AlGaIn2As4 (Pm): biaxial strain in the (010) plane for a specified density

The biaxial strain in the (010) plane that brings the density of AlGaIn2As4 (Pm) to 4.75 g/cm³ ± 0.01 g/cm³ is sought, using PET-OMat-S in UPET. Permitted settings for the runs are 0, +0.75, +1.5 and +2.25 %. Intermediate values are not available.

The first run, at 0 %, gives 4.90 g/cm³. The current value is too high, and stretching a crystal usually lowers its density. The search therefore moves to +0.75 %. The result there is 4.85 g/cm³. A linear estimate from the last two runs puts the target at about +2.25 %. The run at +2.25 %, the closest setting, gives 4.75 g/cm³. That meets the target within the tolerance. The search stops here after three runs.